Among 10 crystals that contain niobium, I looked for one with a density of 5.52 g/cm³, within 0.20 g/cm³, calculating one at a time with PET-MAD-S 1.6 in UPET. Each candidate's mean atomic mass was known in advance:

| candidate | mean atomic mass (u) |
|---|---|
| NbAl10W (P312) | 46 |
| Ta2Nb2Al10CuAg (I4/mmm) | 62 |
| KSrZrNbO6 (P4/nmm) | 41 |
| YNbO4 (P-4m2) | 41 |
| ZrTi2NbSi4 (Pmmm) | 49 |
| Nb3VN5 (Cm) | 44 |
| Nb12BiSb3 (Fm-3) | 106 |
| NbIr3 (Cu3Au type) | 167 |
| TiNbN2 (C2/m) | 42 |
| Nb2WMo2 (R-3m) | 112 |

Earlier results for crystals that contain niobium show that those with a higher mean atomic mass mostly have a higher density as well, so I used that to guide the choice.

First up was NbAl10W, with a result of 4.87 g/cm³. That is too low, so the next candidate needed a higher mean atomic mass: ZrTi2NbSi4, with 49 u. It gave 5.17 g/cm³. To bring the value up, I chose Nb12BiSb3, with a higher mean atomic mass of 106 u, and it gave 9.38 g/cm³. Drawing a straight line through the last two points suggests a mean atomic mass of roughly 54 u. The closest remaining candidate is Ta2Nb2Al10CuAg, at 62 u, which gave 6.50 g/cm³. Unfortunately, the search ended without finding it. What the results and the search rule point to is a mean atomic mass between 49 u and 62 u, and there is no untested candidate left in that range. The closest value was that of ZrTi2NbSi4, at 5.17 g/cm³.